For Ge2TeS (Pm), which shear strain between [001] and [010] gives a mean nearest-neighbour distance of 2.555 Å, within 0.001 Å? We answer this with calculations in the unnamed plane-wave code, using PBEsol. Only the settings 0, +1.5, +3 and +4.5 % are available for calculation.

Starting at 0 %, we obtain 2.559 Å. With the first setting already at the limit of the range and its result too high, every remaining candidate lies on one side. Next in line is +3 %, with a result of 2.551 Å.

A linear estimate from the last two runs puts the target at roughly +1.5 %. We therefore run at +1.5 %, the closest available setting, and obtain 2.555 Å. Since this is close enough to 2.555 Å, the search ends at this point.

All of the runs set out above are collected in the following table, in the order in which they were made.

```
strain (%)  mean nearest-neighbour distance (Å)
0                                         2.559
3                                         2.551
1.5                                       2.555
```